Crystals of space group I4mm screened for a wanted elastic constant C33

This section identifies which of 8 crystals of space group I4mm has an elastic constant C33 of 197 GPa, within 10 GPa. We calculated candidates one by one with PET-OMat-S in UPET 0.3.1.

The table below lists the volume per atom of each candidate from earlier calculations.

```
candidate  volume per atom (Å³)
BaNi2SiGe                19.999
ZrTiNbN3                 11.059
HfTaNbN3                 11.255
CoNiRu                   11.778
CoNiRuSi6                13.786
Fe2Co2Ni3                11.017
ZrHf2CN2                 12.121
Fe2CoPt2                 13.265
```

Earlier results for crystals of space group I4mm show that those with a larger volume per atom mostly have a lower elastic constant C33. We used this to guide the choice.

The first calculation, for ZrTiNbN3, gives 418 GPa. The value is too high. The next candidate, CoNiRuSi6, has a larger volume per atom of 13.786 Å³ and gives 200 GPa. Its value matches 197 GPa within the tolerance, so this crystal is the one we looked for.